Calculations with GLLB-SC in GPAW 26.7.0 are made, one candidate after another, to find which of 14 crystals of two elements reaches a band gap of 3.030 eV within 0.300 eV. All structures used here were first relaxed with LDA.

Each candidate is listed below with its mean atomic mass, a quantity already known:

<table>
<tr><th>candidate</th><th>structure</th><th>mean atomic mass (u)</th></tr>
<tr><td>CdS</td><td>zinc blende</td><td>72.2</td></tr>
<tr><td>HfO2</td><td>I4_1/amd</td><td>70.2</td></tr>
<tr><td>SiO2</td><td>P4_12_12</td><td>20.0</td></tr>
<tr><td>GeO2</td><td>P4_2/mnm</td><td>34.9</td></tr>
<tr><td>Ta2O5</td><td>I4/mmm</td><td>63.1</td></tr>
<tr><td>GaP</td><td>zinc blende</td><td>50.3</td></tr>
<tr><td>GaN</td><td>zinc blende</td><td>41.9</td></tr>
<tr><td>MgF2</td><td>rutile</td><td>20.8</td></tr>
<tr><td>GeO2</td><td>rutile</td><td>34.9</td></tr>
<tr><td>InP</td><td>zinc blende</td><td>72.9</td></tr>
<tr><td>SiGe</td><td>Cm</td><td>50.4</td></tr>
<tr><td>ZnS</td><td>wurtzite</td><td>48.7</td></tr>
<tr><td>TiO2</td><td>rutile</td><td>26.6</td></tr>
<tr><td>BP</td><td>zinc blende</td><td>20.9</td></tr>
</table>

Within crystals of two elements, earlier calculations show that a smaller band gap mostly accompanies a higher mean atomic mass. Candidates are chosen with this in mind. Starting with TiO2, one obtains a band gap of 3.873 eV. A higher mean atomic mass is called for, as the last value was too high. For GeO2 (rutile), with a mean atomic mass of 34.9 u, the calculation gives 3.814 eV. As the result exceeds the target, the next candidate should have a higher mean atomic mass. GaN, with 41.9 u, gives 3.221 eV. This crystal is the one sought, and the search concludes after three runs.